### Searching among crystals of three elements for a target effective electron mass

Using vdW-DF-C09 in SIESTA 5.4.2, we compute the effective electron mass of 10 crystals of three elements one by one until a candidate reaches 0.383 mₑ within 0.040 mₑ. We relax all crystal structures with r2SCAN before these calculations.

Earlier calculations provide the band gap of each candidate, listed in the following table.

```
candidate  structure  band gap (eV)
Zr3HfO8         Pmmm          3.424
Al3InAs4        Amm2          1.252
LaLuO3          P3m1          3.974
K3SiF7        P4/mbm          6.288
MgHg3S4           Pm          0.427
HfGe2N4       spinel          2.317
HfSn3O8         Pmmm          1.413
Cd3Se2S           Cm          0.691
ZrHf3O8        P-4m2          4.296
HfPbO3          Amm2          2.600
```

For crystals of three elements, a larger band gap mostly goes with a larger effective electron mass in earlier results. We use this trend to choose the next candidate.

The first candidate is HfGe2N4, whose effective electron mass comes out at 0.658 mₑ. A smaller band gap should lower the result, so we calculate Cd3Se2S, with 0.691 eV, and find 0.076 mₑ. A straight line through the last two results puts the target at a band gap of about 1.549 eV. Of the remaining candidates, HfSn3O8 comes closest (1.413 eV) and gives 0.241 mₑ. The results to date and the search rule narrow the band gap of the wanted crystal to the range from 1.413 eV to 2.317 eV. No candidate that we have not yet tried falls within it, so the search stops after three runs. The closest value comes from HfSn3O8, at 0.241 mₑ.